# A prescribed volume per atom for AlInO3 (R3c) and the biaxial strain in the (0001) plane required to reach it

Calculations with PET-OMAD-S, performed with UPET, are used to establish at which biaxial strain in the (0001) plane the volume per atom of AlInO3 (R3c) comes to 10.125 Å³ within 0.020 Å³. The settings open to calculation are restricted to -1.6, -0.8, 0, +0.8 and +1.6 %.

At 0 %, the first run yields 10.217 Å³. The value obtained so far is too high. Since stretching a crystal usually gives it more volume, the next run is made at -1.6 %, which gives 10.026 Å³. A straight line through the last two runs reaches the target at about -0.77 %. The nearest available setting is -0.8 %, which gives 10.122 Å³. At -0.8 %, a value of 10.122 Å³ is obtained, which meets the target. In all, three runs were required.